Which of these 8 crystals of space group R-3c reaches a band gap of 3.1 eV (within 0.1 eV)? We check one candidate after another with PBE+D3(BJ) calculations in CP2K 2026.2. The structures used here come from an earlier relaxation with PBEsol.

The table below gives the mean atomic mass of each candidate, which is known beforehand.

| candidate | mean atomic mass (u) |
|---|---|
| AlGaS3 | 38.6 |
| CaCO3 | 20.0 |
| In2S3 | 65.2 |
| Ga2O3 | 37.5 |
| ZnCO3 | 25.1 |
| AlGaSe3 | 66.7 |
| AlGaO3 | 28.9 |
| CdCO3 | 34.5 |

For crystals of space group R-3c, earlier results suggest that the mean atomic mass and the band gap tend to move in opposite directions: a higher mean atomic mass mostly means a smaller band gap. That guides which candidate to try.

1. First up is AlGaS3, with a band gap of 1.3 eV.
2. The result is below the target, so we move to a lower mean atomic mass and try CaCO3, at 20.0 u. It gives 5.1 eV.
3. A linear estimate based on the last two results lands at a mean atomic mass of about 29.8 u. The nearest remaining candidate, AlGaO3 (28.9 u), gives 3.1 eV.

This crystal meets the target of 3.1 eV within the tolerance, and the search ends.